We determine, through calculations with MACE-MPA-0+D3(BJ) in MACE 0.3.16, the strain along [1-100] under uniaxial stress at which the uniaxial stress of La2CrFeO6 (R-3) equals 6.157 GPa within 0.400 GPa. Because the runs could be performed only at -3, -1.5, +1.5 and +3 %, the search for the wanted value is restricted to these settings.

At +1.5 %, the initial run gives 3.246 GPa. The value so far was too low. Because more stretching needs more tensile stress, the next run used +3 %, which gave 6.005 GPa. The value is therefore acceptable, and the search concludes after two runs in total.